### Which pressure gives Si3N4 (I-43d) the volume per atom we want?

The task is to find the pressure at which Si3N4 (I-43d) has a volume per atom of 9.07 Å³, within 0.03 Å³, using PBEsol calculations in Quantum ESPRESSO 7.5. Here the choice is restricted: a run can be set up at 0, 4, 8, 12 and 16 GPa, but nowhere else.

The first run, at 4 GPa, gives 9.47 Å³. It is well established that pressure lowers the volume per atom. Given that the current value is too high, 12 GPa is the natural next choice, and it yields 9.21 Å³.

A linear estimate puts the target at about 16.3 GPa. With 16 GPa as the closest available setting, the calculation returns 9.09 Å³. With that, the target of 9.07 Å³ is met within the tolerance after three runs.